## Target volume per atom of Si5GeC2 (Pmm2) and the biaxial strain in the (001) plane that yields it

Calculations with PBE in VASP determine at which biaxial strain in the (001) plane the volume per atom of Si5GeC2 (Pmm2) comes to 15.19 Å³ within 0.01 Å³. The available settings are limited to -0.5, 0, +0.5 and +1 %.

At 0 %, the first calculation yields 15.10 Å³. We know that stretching a crystal usually gives it more volume. As the present value is too low, the search continues with +1 % and obtains 15.28 Å³. From a straight line through the two most recent runs, the target lies at roughly +0.50 %. At +0.5 %, the closest available setting, we find 15.19 Å³. The result meets the target of 15.19 Å³ within the tolerance, so the search stops after three runs.